The aim is to find which of 11 crystals that contain molybdenum has a mean nearest-neighbour distance of 2.7525 Å, within 0.0300 Å. The mean nearest-neighbour distance is calculated for one candidate at a time with RPBE in SIESTA 5.4.2.

The candidates and their known mean atomic masses are listed in the table.

| candidate | structure | mean atomic mass (u) |
|---|---|---|
| TaMoN2 | P6_3/mmc | 76 |
| TaNbMo | I4mm | 123 |
| W2MoO9 | P4/mmm | 51 |
| MoO3 | ReO3 type | 36 |
| WMoSi4 | C2/m | 65 |
| Ru3Mo2 | R-3m | 99 |
| Co6WMo | P-6m2 | 79 |
| CsScMo2O8 | P-3m1 | 41 |
| MoSiC2 | P-4m2 | 37 |
| RuMo | R-3m | 99 |
| Al3Mo | I4/mmm | 44 |

Earlier results for crystals that contain molybdenum show that those with a higher mean atomic mass mostly have a larger mean nearest-neighbour distance. This was used to guide the choice of the next candidate.

We start with W2MoO9, which gives a mean nearest-neighbour distance of 1.9200 Å.

Too low, so a crystal with a higher mean atomic mass is tried: TaNbMo, at 123 u, which gives 2.8001 Å.

Because this is too high, we move to a lower mean atomic mass and calculate Ru3Mo2, whose mean atomic mass is 99 u. This gives 2.7523 Å.

This is within the tolerance, and the search ended after three runs with this crystal.